The aim was to find which of 15 crystals that contain iridium has a maximum zone-centre phonon frequency without LO shift of 188 cm⁻¹, within 10 cm⁻¹. Candidates were calculated one after another using r2SCAN in the unnamed plane-wave code. For all candidates, the mean atomic mass is known in advance, as listed below.

```
candidate   structure  mean atomic mass (u)
PtIrW2           Pmm2                   189
HfIr3      Cu3Au type                   189
Ir3WO8           Immm                    74
Nb3Ir           Pm-3n                   118
IrMo3           Pm-3n                   120
TiAgIrRu         P3m1                   112
IrGe             C2/m                   132
Cu2Ir       CdI2 type                   106
Ir4SiGe3           R3                   127
AgIrW2           Pmm2                   167
ZrIrP2         P4/nmm                    86
Ti2AlIr        P4/mmm                    79
AgIrWMo          Pmm2                   145
IrS2           rutile                    85
TaCo2Ir        P4/mmm                   123
```

Earlier results for crystals that contain iridium show that those with a higher mean atomic mass mostly have a lower maximum zone-centre phonon frequency without LO shift. This trend guides the choice of candidates. The first candidate was IrGe, with a maximum zone-centre phonon frequency without LO shift of 294 cm⁻¹. Since the value was above the target, we chose a crystal with a higher mean atomic mass. The choice was AgIrW2, at 167 u, which gave 222 cm⁻¹. The last result exceeded the target. We therefore moved to a higher mean atomic mass and calculated PtIrW2 (189 u), obtaining 190 cm⁻¹. It is therefore the crystal that was looked for. The search required three runs.